We want to know at which biaxial strain in the (10-10) plane the density of CdS (P6_3mc) comes to 4.810 g/cm³, give or take 0.007 g/cm³. The calculations were done with Stillinger-Weber in LAMMPS. Keep in mind that we can run it at -0.5, 0, +0.5 and +1 %, and at no other setting.

The first run, at 0 %, gave 4.830 g/cm³.

Up to now the value is too high. It is known that stretching a crystal usually lowers its density. Following that, the search moves on to +1 %, where the result is 4.761 g/cm³.

Going by a straight line through the last two points, the target should be reached near +0.29 %. The nearest available setting, +0.5 %, gave 4.795 g/cm³.

Neither 0 % nor +0.5 % gives a result within the tolerance, although they are neighbouring settings and 4.810 g/cm³ lies between their results. Of the two, +0.5 % comes closest, at 4.795 g/cm³. Drawing a straight line between the two results puts the target at about +0.29 %.